Adjusting strain along [100] under uniaxial stress to set the mean nearest-neighbour distance of ZrTiO4 (Pc)

The question is at which strain along [100] under uniaxial stress the mean nearest-neighbour distance of ZrTiO4 (Pc) equals 1.9129 Å, to within 0.0006 Å. It is answered by PBEsol calculations carried out in VASP. Runs are available only at the following settings: -0.75, 0, +0.75 and +1.5 %.

The initial calculation at 0 % yields 1.9117 Å. As stretching a crystal usually moves its atoms apart, a value that is too low indicates on which side to continue. The next run uses +1.5 % and yields 1.9169 Å.

Since the results at 0 % and +1.5 % bracket the target, +0.75 % is chosen next. Result: 1.9147 Å. Between 0 % and +0.75 %, two neighbouring settings, the computed value passes through the target of 1.9129 Å. Neither run lies within the tolerance, however. The nearest value, 1.9117 Å, belongs to 0 %. A linear fit through both results reaches the target at about +0.30 %.